We look for the crystal among 11 cadmium-doped crystals whose substitution energy is 0.547 eV, within 0.020 eV, and calculate the substitution energy of one candidate at a time with PBE+D3(BJ) in GPAW. For each candidate, earlier calculations already provide the distance to the site's neighbours. The following table summarises these values.

```
candidate  crystal structure                                                                 defect  mean distance to neighbours (Å)
Ga3Te2Se                C2/m                                             Cd-doped, cell of 36 atoms                            2.714
GaInSeS                  R3m                                             Cd-doped, cell of 28 atoms                            2.612
GaTe                P6_3/mmc                                             Cd-doped, cell of 32 atoms                            2.716
GaInTe2                P-6m2                                             Cd-doped, cell of 32 atoms                            2.785
GaSe                   P-6m2                                             Cd-doped, cell of 32 atoms                            2.588
Ga3InSe4                P3m1                                             Cd-doped, cell of 48 atoms                            2.607
InS                 P6_3/mmc                                             Cd-doped, cell of 32 atoms                            2.586
Ga3InTe4                P3m1                                             Cd-doped, cell of 32 atoms                            2.741
GaS                 P6_3/mmc  Cd-doped, −2.25% biaxial strain in the (0001) plane, cell of 32 atoms                            2.491
Ga2SeS                  P3m1                                             Cd-doped, cell of 32 atoms                            2.518
GaInSe2                P-6m2                                             Cd-doped, cell of 32 atoms                            2.607
```

For cadmium-doped crystals, earlier results link a larger distance to the site's neighbours to a lower substitution energy in most cases, and the search relies on this link.

1. First in line is Cd-doped GaSe, with a calculated substitution energy of 1.093 eV.
2. The value lies above the target, and Cd-doped GaTe, with a larger distance to the site's neighbours of 2.716 Å, comes next. The calculation yields 0.671 eV.
3. A linear estimate calls for a distance to the site's neighbours of about 2.754 Å. The nearest candidate still untried is Cd-doped Ga3InTe4, at 2.741 Å, and its result is 0.546 eV.

This crystal is the one the search looks for, so the search ends.